The target is a minimum direct gap of 4.258 eV for YScAl2O6 (P-3m1), with a tolerance of 0.020 eV. The biaxial strain in the (10-10) plane is varied, and each setting is calculated with LDA in VASP. Relaxation of the structures was done earlier, with r2SCAN. Only the values -2.4, -1.2, 0, +1.2 and +2.4 % can be sampled in the calculations.

A first run at +2.4 % yields 3.990 eV. Run one used the outermost setting, and the value came out too low. The remaining settings are all on one side. The search moved to 0 %. This run gave 4.189 eV.

A straight line through the last two runs reaches the target at about -0.8 %. The nearest available setting is -1.2 %, which gives 4.264 eV. This is within the tolerance of the target. The search ends here.